The question was which of 12 crystals of three elements has a band gap of 2.36 eV, to within 0.10 eV. I calculated the band gap for one candidate at a time with PBE+D3(BJ) in ABINIT. I should mention that the crystal structures were relaxed beforehand with PBE, not with the method used here. The table below lists each candidate together with its mean atomic mass, known beforehand.

```
candidate        mean atomic mass (u)
Ga4BiP3 (Amm2)                  72.60
MgZnO2 (P4/mmm)                 30.42
Zn2TeS (P3m1)                   72.60
Ga4SbP3 (Amm2)                  61.70
Li7AuO4 (R-3m)                  25.80
Si5GeC6 (P31m)                  23.76
NaBiO2 (P4mm)                   65.99
Al4SbP3 (R3m)                   40.33
Al3Sb2As (Imm2)                 66.56
RbNaF2 (R-3m)                   36.61
Sr4P2O (I4/mmm)                 61.20
GaAlSb2 (P3m1)                  85.06
```

Past results for crystals of three elements show the mean atomic mass and band gap moving in opposite directions for the most part, with a higher mean atomic mass generally meaning a smaller band gap. That shaped the order of the search. Sr4P2O was calculated first and gave a band gap of 1.24 eV. Since the result is below the target, I picked Al4SbP3, whose mean atomic mass is lower, at 40.33 u. It came out at 0.16 eV. So Al4SbP3 broke the rule of thumb by moving away from the target, and the mean atomic mass isn't all that matters. The search carries on from here. With the result too low, I turned to Si5GeC6, which has a lower mean atomic mass (23.76 u), and obtained 2.39 eV. So this is the crystal in question, and the search ended after three runs.